Which of 9 crystals of three elements has a band gap of 1.68 eV, within 0.10 eV? The band gap is calculated with PBEsol in the unnamed plane-wave code, one candidate at a time. Known for all candidates is the mean atomic mass, listed here:

```
candidate         structure  mean atomic mass (u)
LaGaO3                 R-3c                 51.33
NaNbO3               P4/mbm                 32.78
MgAl2H8               P-3m1                  7.85
NbMo7S16              P-6m2                 53.23
NaCdI3     cubic perovskite                103.22
KMnBr3     cubic perovskite                 66.75
Ag3SI                    R3                 96.51
CsHgBr3    cubic perovskite                114.64
CaMn2P2               P-3m1                 42.38
```

For crystals of three elements, earlier results show that the band gap is mostly smaller when the mean atomic mass is higher, so the next candidate is chosen with that in mind.

1. The search starts with CaMn2P2, which gives 0.00 eV.
2. The value falls short, so the next candidate has a lower mean atomic mass: MgAl2H8 (7.85 u), giving 4.22 eV.
3. The last two results, joined by a straight line, suggest a mean atomic mass of about 28.63 u. Among the remaining crystals, NaNbO3 at 32.78 u is closest. It gives 1.67 eV.

It is therefore the crystal that was sought, and no further candidates need checking.